Using PBEsol in VASP, we search for the strain along [010] under uniaxial stress that gives YVO3 (Imma) a transverse strain of 0.28 %, within 0.05 %. At settings other than -2, -1, +1 and +2 %, no runs could be done.

The search begins at +2 %, and the result there is -0.51 %.

Up to this point the value was too low. It is known that a crystal that is stretched in one direction usually shrinks across it, so the search moved to -1 % and obtained 0.26 %.

The result lies close enough to 0.28 % to count as a match, and the search stopped here.